We search 11 crystals that contain selenium for a basal-plane lattice thermal conductivity at 300 K of 15.5 W/(m K), within 0.6 W/(m K), calculating one candidate at a time with PET-MAD-S 1.6 in UPET.

The following table gives the Debye temperature of every candidate, as found in earlier calculations.

| candidate | elastic Debye temperature (K) |
|---|---|
| MgZn3Te2Se2 (P3m1) | 234.3 |
| Mg3SeS2 (I-4m2) | 325.0 |
| Zn3Cd3Se2S4 (P3m1) | 245.3 |
| MgZnSe2 (P3m1) | 260.5 |
| Zn3Hg3Se2S4 (P3m1) | 207.1 |
| Zn5Cd2Se7 (R3m) | 240.9 |
| GaAgSe2 (I-42d) | 201.2 |
| MgHgSe2 (P-4m2) | 182.5 |
| LiGaSe2 (I-42d) | 244.1 |
| Ba3SeS2 (P-3m1) | 247.0 |
| ScBSe3 (R-3c) | 321.6 |

Among crystals that contain selenium, a higher Debye temperature has mostly gone together with a higher basal-plane lattice thermal conductivity at 300 K in earlier results. This trend, which we apply only within crystals that contain selenium, guides our choice.

The first candidate is Zn3Cd3Se2S4, whose basal-plane lattice thermal conductivity at 300 K comes out at 7.5 W/(m K). That is too low, so the next candidate should have a higher Debye temperature: Mg3SeS2, with 325.0 K, which gives 21.2 W/(m K). The result is too high, so we pick MgZnSe2, which has a lower Debye temperature of 260.5 K. Its calculation gives 15.6 W/(m K). We have therefore found the crystal in question and can stop here.